### Which pressure gives the wanted band gap for AsS (C2/c)

Target: a band gap of 0.95 eV for AsS (C2/c), within 0.02 eV. The setting to vary is the pressure. All runs use rev-vdW-DF2 in Quantum ESPRESSO 7.5. Only 0, 1.5, 3 and 4.5 GPa can be used. Other settings are not available for runs.

The opening run uses 0 GPa. It yields 1.34 eV. No setting lies past the one used first. That first value was too high. The search can therefore move in one direction only. It moves to 1.5 GPa, which gives 1.09 eV. A linear estimate from the last two runs points to about 2.3 GPa. The closest setting that can be used is 3 GPa. The result there is 0.95 eV. That is close enough to 0.95 eV. No further runs are needed.

All runs are collected below. The order is the order of calculation.

\begin{tabular}{lr}
\hline
pressure (GPa) & band gap (eV) \\
\hline
0 & 1.34 \\
1.5 & 1.09 \\
3 & 0.95 \\
\hline
\end{tabular}